# Adjusting biaxial strain in the (001) plane to reach a target strain normal to the plane in PdPb2 (I4/mcm)

Target for this search: a strain normal to the plane of 0.4 % for PdPb2 (I4/mcm), within 0.1 %, set by choosing the biaxial strain in the (001) plane. The runs are done with PET-OMat-S in UPET. We can run the calculations at -1, -0.5, +0.5 and +1 %, and at no other settings.

Starting at +0.5 %, the calculation gives -0.5 %.

The value so far is too low. Because a crystal that is stretched in a plane usually gets thinner across it, the next run uses -0.5 %, which gives 0.4 %.

Being within the tolerance, this result concludes the search.